For NaNbSO2 (P4/mmm), the task is to find the pressure at which the lattice parameter c comes to 4.76 Å, give or take 0.01 Å. The runs were done with PBEsol in VASP 6.6.1. One thing to be aware of is that the setting cannot be varied freely. Runs are possible at 0, 5, 10, 15 and 20 GPa and at no other values.

The first run, at 0 GPa, gives 4.97 Å. The current result is too high, and pressure usually shortens the lattice parameters. Putting those two together, the next setting to try was 5 GPa. It gave 4.89 Å. A straight line through the last two runs reaches the target at about 13.1 GPa. The nearest setting available is 15 GPa, which gives 4.76 Å. This result is within the tolerance, which ends the search.